Setting the lattice parameter a of CaO (rock salt) by share of O replaced by S

Task: find the share of O replaced by S at which the lattice parameter a of CaO (rock salt) reaches 4.78 Å, within 0.04 Å. Calculations use PBEsol in VASP. The run grid is fixed at 0, 25, 50, 75 and 100 %. Points between these settings cannot be run.

Start at 50 %. Result: 5.29 Å. Too high. The direction is not yet known. A probe at 75 % gives 5.48 Å.

Wrong way. Switching to 25 % gives 5.06 Å. The step was too small. Going further, to 0 %, gives 4.78 Å. This falls within the tolerance, and the search is done.

Run log, in chronological order:

| share replaced (%) | a (Å) |
|---|---|
| 50 | 5.29 |
| 75 | 5.48 |
| 25 | 5.06 |
| 0 | 4.78 |